Here the target is a minimum direct gap of 0.581 eV, within 0.100 eV. There are 13 crystals that contain arsenic to choose from. We work through them one at a time with r2SCAN in VASP. Before these calculations, each crystal structure had been relaxed with PBEsol.

The table below gives the known mean atomic mass of each candidate.

| candidate | structure | mean atomic mass (u) |
|---|---|---|
| Ca2MgAs2H4O10 | P-1 | 22.0 |
| NaMnAs | P4/nmm | 50.9 |
| GaInAsP | Pm | 72.6 |
| LaAs3O9 | C222_1 | 39.1 |
| CaZn2AsP | P3m1 | 55.3 |
| Al2AsP | Cm | 40.0 |
| AlB2Sb2As | P3m1 | 61.2 |
| ZnSnAs2 | I-42d | 83.5 |
| NaLaMg4As4 | P2/m | 55.9 |
| Al2GaBAs4 | P3m1 | 54.3 |
| AgAsF4 | Cmmm | 43.1 |
| CaZn2As2 | P-3m1 | 64.1 |
| Al3As2P | P3m1 | 43.6 |

Earlier results for crystals that contain arsenic show a pattern. Those with a higher mean atomic mass mostly have a smaller minimum direct gap. This guides our choice. Start with NaLaMg4As4. The calculated minimum direct gap is 1.221 eV. Too high. The next candidate should have a higher mean atomic mass. We take CaZn2As2 (64.1 u), which gives 0.913 eV. Drawing a straight line through the last two results suggests a mean atomic mass of about 72.9 u. Next is GaInAsP, which comes nearest with 72.6 u. It returns 0.750 eV. A straight line through the last two results puts the target at a mean atomic mass of about 81.4 u. Of the candidates left, ZnSnAs2 comes nearest, at 83.5 u, and it gave 0.346 eV. No match, then. The mean atomic mass of the wanted crystal ought to lie between 72.6 u and 83.5 u. That follows from the results and from the rule that guided the search. Yet none of the remaining candidates has a mean atomic mass in that range. The best result was for GaInAsP: 0.750 eV.